## Setting the mean nearest-neighbour distance of NiPdRh4S8 (F-43m) by adjusting the pressure

This search targets a mean nearest-neighbour distance of 2.2794 Å (within 0.0020 Å) for NiPdRh4S8 (F-43m) by varying the pressure. All runs use PBE in VASP. The settings available to me were 0, 1.5, 3 and 6 GPa, and I have no results in between.

My first run, at 0 GPa, gives 2.3024 Å.

At this point my result was too high. It is known that pressure usually brings the atoms closer together, so the next setting I chose was 3 GPa, and it yielded 2.2800 Å.

The result agrees with 2.2794 Å within the tolerance, which concluded the search. In total I made two runs.